Question: at which share of Cl replaced by Br does the maximum zone-centre vibration frequency of K2PdCl4 (P4/mmm) reach 307.33 cm⁻¹, within 4.00 cm⁻¹? Calculations with PBEsol in VASP are used to answer it. Only the following settings can be checked: 0, 25, 75 and 100 %.

The first run, at 25 %, gives 334.31 cm⁻¹. A second point is needed to find the direction, as the value is too high. At 0 % it is 335.81 cm⁻¹.

Reversing direction to 75 % yields 308.31 cm⁻¹. This lies within tolerance of the target of 307.33 cm⁻¹, and the search ends after three runs.